# Adjusting biaxial strain in the (0001) plane to reach a target density in GaInAsP (P3m1)

Calculations at the LDA level in CP2K are used here to find at which biaxial strain in the (0001) plane the density of GaInAsP (P3m1) equals 5.02 g/cm³, within 0.02 g/cm³. For now, the runs are limited to the settings -2.4, -1.2, 0, +1.2 and +2.4 %.

The first run, at −1.2 %, gives 5.22 g/cm³. So far the result is too high. It is known that stretching a crystal usually lowers its density. Following this, the search moves to +1.2 % and obtains 5.03 g/cm³. That is close enough to 5.02 g/cm³, and the search stops after two runs.